## Screening crystals of space group R-3m that contain nitrogen for a chosen product of resistivity and mean free path

Goal: among 9 crystals of space group R-3m that contain nitrogen, a crystal with a product of resistivity and mean free path of 10.606 ×10⁻¹⁶ Ω m² (within 0.500 ×10⁻¹⁶ Ω m²). Each candidate was run singly with r2SCAN in the unnamed code.

The volume per atom of each candidate was already known from earlier calculations:

```
candidate,volume per atom (Å³)
Ca2N,23.94
YHfN2,12.88
ScHfN2,11.47
LaHfN2,14.31
Ti2CN,9.80
ScZrN2,11.71
Lu3N2,16.54
Y3N2,18.52
Zr2AlN,16.43
```

For crystals of space group R-3m that contain nitrogen, earlier results showed volume per atom and product of resistivity and mean free path rising together: where the volume per atom was larger, the product of resistivity and mean free path was mostly larger as well. The candidates were chosen accordingly.

The first crystal calculated was Ca2N, with a result of 32.394 ×10⁻¹⁶ Ω m². Too high, so a crystal with a smaller volume per atom was taken next: ScHfN2 (volume per atom 11.47 Å³). It gave 10.440 ×10⁻¹⁶ Ω m². Its result lay within the tolerance, so this was the crystal looked for. The search ended after two runs.